This entry searches 14 crystals that contain indium for one with a bulk modulus of 214.99 GPa, within 7.00 GPa. Each candidate is calculated in turn with PBEsol in VASP 6.6.1.

For each candidate, the formation energy is known from earlier calculations:

| candidate | structure | formation energy (eV/atom) |
|---|---|---|
| AlGaIn2Sb4 | Amm2 | -0.08 |
| ScAl2InN4 | P2/m | -1.07 |
| Y3InP4 | Pm-3m | -1.19 |
| AlInB2O6 | R-3 | -2.49 |
| GaInN2 | P-4m2 | -0.27 |
| AlGaIn2Sb4 | I-4 | -0.09 |
| AlIn3SbAsP2 | Cm | -0.19 |
| Ga3In2As4P | R3m | -0.25 |
| In4Te3S3 | P1 | -0.37 |
| GaInBiAs | Pmm2 | -0.04 |
| Sc2AlInN4 | Cm | -1.25 |
| AlIn5As5P | Pmm2 | -0.23 |
| In3As2P | P3m1 | -0.19 |
| In2BiSb | P-4m2 | 0.00 |

For crystals that contain indium, earlier results point to a simple pattern: the formation energy and the bulk modulus tend to move in opposite directions. A higher formation energy mostly means a lower bulk modulus, and the choice follows from that. The search starts with In2BiSb, which gives 38.95 GPa. Too low. Moving to a lower formation energy, the next choice is Sc2AlInN4 (-1.25 eV/atom), which yields 210.93 GPa. This is the crystal that was being looked for, so the search ends here.